Finding the pressure at which Zr2TiVSi4 (Pmmm) attains a chosen lattice parameter b

The aim here is to find at which pressure the lattice parameter b of Zr2TiVSi4 (Pmmm) comes to 4.465 Å, within 0.007 Å. I answer this with PBE calculations in VASP. Calculations can be carried out only at the following settings: 0, 2.5, 5 and 7.5 GPa.

The initial calculation at 2.5 GPa resulted in 4.505 Å. Given that pressure usually shortens the lattice parameters, and that the value so far was too high, the appropriate next setting was 7.5 GPa. At this setting I found 4.422 Å.

A linear estimate from the last two runs places the target near 4.9 GPa. I therefore ran at 5 GPa, the closest setting available, and obtained 4.462 Å. This is close enough to 4.465 Å to fall within the tolerance, so no further runs were needed.